The aim is to find the pressure at which the lattice parameter a of ZrHf7C8 (C2/m) reaches 10.19 Å within 0.01 Å. Each run uses LDA in SIESTA. Only the settings 0, 2.5, 5 and 10 GPa are available for calculation.

The search starts at 0 GPa, which gives 10.25 Å.

The last result was too high. The relevant physical fact is that pressure usually shortens the lattice parameters. Accordingly, 5 GPa was chosen next. This run gave 10.19 Å. This result matches the target of 10.19 Å within the tolerance. The search ends here, after two runs.